Target: a formation energy of -0.06 eV/atom ± 0.01 eV/atom, sought among 11 crystals of space group Pm that contain phosphorus. Each candidate is a separate r2SCAN calculation in GPAW 26.7.0.

For each candidate, the mean nearest-neighbour distance is already known from earlier calculations and is given here.

```
candidate,mean nearest-neighbour distance (Å)
In3P2N,2.326
B12BiSb2As3P6,2.035
WMoSbAsP2,2.422
In4SbAsP2,2.601
Al2In3AsP2N2,2.194
In8As5P3,2.587
Cu3PS4,2.182
Y3Sc3FeSbP,2.805
K2PH4N,1.616
Al4Sb2AsP,2.477
In4AsP3,2.563
```

Earlier work on crystals of space group Pm that contain phosphorus suggests that their mean nearest-neighbour distances and formation energies mostly move in opposite directions, a larger mean nearest-neighbour distance going with a lower formation energy. That guided the selection here. In3P2N is calculated first and gives -0.18 eV/atom. As the result falls short of the target, the next candidate has a smaller mean nearest-neighbour distance. B12BiSb2As3P6 (2.035 Å) yields -0.05 eV/atom. This crystal is therefore the one sought, and the search ends here.